We look for the share of Au replaced by Rh that brings the bulk modulus of Au (fcc) to 253 GPa, within 6 GPa, calculating each setting with PBEsol in Quantum ESPRESSO. We can only run the calculations at 0, 25, 75 and 100 %.

The search opens with a run at 100 %, which gives 297 GPa. The value from the first run, made at the extreme setting, is too high. With only one direction left, we take 25 % next. The result is 199 GPa. A linear estimate based on the last two runs gives 66 %. Next is 75 %, the closest available setting, with a result of 256 GPa. The result matches the target within the tolerance, so we stop here.